### Value of the share of Si replaced by Sn for a chosen Poisson's ratio in SiGe (zinc blende)

The task is to find the share of Si replaced by Sn at which SiGe (zinc blende) has a Poisson's ratio of 0.2206, within 0.0020, using PBEsol in GPAW. Calculations are available only at the following settings: 0, 25, 50, 75 and 100 %.

The first run, at 75 %, gives 0.2477. The result lies above the target, and one run cannot show which way to move. The run at 100 % gives 0.2571. A straight line through the two latest runs gives about 3 %. Rounded to the nearest setting, 0 %, the run yields 0.2198. The target of 0.2206 is thus met within the tolerance, and the search stops here.